**Tuning the maximum atomic spin moment of Li2FeOsN6 (R-3) by pressure**

For Li2FeOsN6 (R-3), we look for the pressure that gives a maximum atomic spin moment of 0.890 μB within 0.040 μB, using PBE calculations in VASP. Runs are possible only at 0, 4, 8 and 16 GPa, and the search therefore stays within this set.

We begin with a run at 8 GPa. It gives 0.793 μB.

This is too low, and one run does not show which way to go, so we make a second run at 0 GPa. It gives 1.252 μB.

The target lies between the results at 0 GPa and 8 GPa, so we run next at 4 GPa, between them. It gives 1.007 μB.

The search ends without a match. Settings 4 GPa and 8 GPa sit next to each other and their results enclose 0.890 μB, yet both miss the tolerance. The nearer one is 8 GPa at 0.793 μB. Interpolating linearly between them gives roughly 6.2 GPa.